This section determines the pressure at which AlB2N3 (Cm) has a minimum direct gap of 4.10 eV, to within 0.01 eV, using r2SCAN+rVV10 calculations in VASP 6.6.1. Only a fixed set of settings could be run, namely 0, 3, 6 and 12 GPa.

I began at 6 GPa, which gave 4.02 eV. The result lay below the target, and with only one run the direction was unclear. A run at 3 GPa gave 4.06 eV. A straight line through the last two runs reaches the target at about 0.0 GPa. The nearest available setting is 0 GPa, and it gave 4.10 eV. The result meets the target of 4.10 eV within the tolerance, which ended the search after three runs.